For AlGaBN3 (P3m1) we are looking for the pressure that gives a lattice parameter c of 7.220 Å, with a tolerance of 0.005 Å. The calculations use PET-MAD-S 1.6 in UPET. Keep in mind that runs are possible only at 0, 4, 8 and 12 GPa, and at no other setting.

The first run is at 0 GPa, and it gives 7.256 Å. The value so far is too high. We know that pressure usually shortens the lattice parameters, so the next setting should be on the side this points to. That is 8 GPa, and it gives 7.193 Å. A straight line through the two most recent points crosses the target at about 4.6 GPa. Running at the nearest setting, 4 GPa, gives 7.223 Å. Close enough, so no further runs are needed.